## Crystals that contain magnesium: a search by Young's modulus

We look for a crystal with a Young's modulus of 87.1 GPa, allowing 2.0 GPa. There are 9 candidates, all crystals that contain magnesium. The calculations use SevenNet-0 in SevenNet 0.13.0, one candidate at a time. Earlier calculations provide the formation energy. The table shows it for each candidate.

```
candidate   structure  formation energy (eV/atom)
MgAg2SiS4         I-4                     -0.6501
Mg2Sb2O7         C2/m                     -1.8521
MgMnSe2         Fd-3m                     -0.7942
YMgIr            Imma                     -0.5320
MgAg             R-3m                     -0.1449
Mg2HfSiO6          R3                     -2.9215
Mg4Ta2Se9       P-3c1                     -0.9089
Mg6ZnSn        P4/mmm                     -0.0711
MgSn4Se2S3         Cm                     -0.5912
```

We choose by formation energy. For crystals that contain magnesium, a higher formation energy has mostly gone with a lower Young's modulus. The first candidate is MgMnSe2. Its Young's modulus comes out as 71.8 GPa. That is too low. So a crystal with a lower formation energy is next: Mg4Ta2Se9, with -0.9089 eV/atom. It gives 39.6 GPa. Mg4Ta2Se9 went the wrong way, against the rule of thumb. The formation energy alone does not decide the result. We continue. Since the result is too low, the search moves to a lower formation energy. The candidate Mg2Sb2O7, whose formation energy is -1.8521 eV/atom, gives 87.5 GPa. So this is the crystal we wanted. It meets 87.1 GPa.